The problem is to find which of 14 crystals of space group Fd-3m has a density of 6.5 g/cm³, within 0.1 g/cm³. The density is calculated with PBEsol in VASP, for one candidate at a time.

Each candidate's mean atomic mass is known already, and the table below lists it.

```
candidate  mean atomic mass (u)
HfTe2                    144.56
Y2Mn2Se7                  76.41
RbOs2Se6                 104.42
CsW2O6                    66.29
Sc2Sn2O7                  39.94
Y2Mn2S7                   46.56
V2C                       37.96
Dy2Hf2O7                  72.18
YScN2                     40.47
Y2Ti2O7                   35.05
Si2Bi2O7                  53.28
Cu3S4                     45.55
Y2Mn2O7                   36.33
CsRu2O6                   47.89
```

Since earlier results for crystals of space group Fd-3m show that a higher mean atomic mass mostly accompanies a higher density, we let the mean atomic mass guide the choice.

1. The search starts at Cu3S4, whose calculated density is 4.7 g/cm³.
2. As the result is too low, we proceed to Y2Mn2Se7, whose mean atomic mass of 76.41 u is higher. The calculation gives 5.6 g/cm³.
3. A linear estimate from the last two results places the target near a mean atomic mass of 107.27 u. The closest remaining candidate is RbOs2Se6, with 104.42 u. It yields 6.5 g/cm³.

The value is within the tolerance of the target, and this crystal is the one sought.